Ionisation energy across films that contain lanthanum: looking for a match

Using HSE06@PBE in GPAW 26.7.0, I compute the ionisation energy of one candidate after another among 16 films that contain lanthanum until one is at 7.92 eV to within 0.20 eV. The structures are not relaxed at this level. I took them from a PBEsol relaxation done beforehand.

I collected the band gap of the candidates from earlier calculations:

| candidate | crystal structure | film | band gap (eV) |
|---|---|---|---|
| LaYO3(11-20) | P3m1 | 3.8 Å | 4.299 |
| LaNbO4(001) | I4_1/a | 11.5 Å | 5.921 |
| LaTaO4(010) | Cmc2_1 | 7.3 Å | 5.235 |
| Ba2LaTaO6(010) | C2/m | 6.1 Å | 3.696 |
| BaLaHfBiO6(001) | – | 9 Å, Bi at the surface | 4.209 |
| LaBiSe2O(101) | P4/nmm | 7.9 Å | 0.830 |
| NaLaO2(001) | I4_1/amd | 11.4 Å | 3.280 |
| La2SeO2(11-20) | P-3m1 | 4.0 Å | 3.532 |
| LiLa2TaO6(010) | P2_1/c | 5.8 Å | 4.769 |
| LaSbO4(010) | Pbcn | 6.5 Å | 4.392 |
| LaSO(110) | Cmce | 8.0 Å | 2.978 |
| KLaHf2O6(100) | I-42m | 11.4 Å | 5.539 |
| LaZnAgAs2(11-20) | P3m1 | 6.4 Å | 0.967 |
| LaNbSi2O8(100) | I-4m2 | 3.4 Å | 3.489 |
| SrLaGaO4(100) | I4mm | 9.6 Å | 4.097 |
| La2O3(0001) | P-3m1 | 18.1 Å | 5.651 |

Previous results for films that contain lanthanum link a larger band gap with a higher ionisation energy in most cases, and I choose the next candidate with that in mind. For LaSO(110), the first candidate, the result is 4.18 eV. To bring the value up I chose LaNbO4(001), whose band gap of 5.921 eV is larger. Its result is 8.05 eV. That matches 7.92 eV within tolerance, so I have my crystal.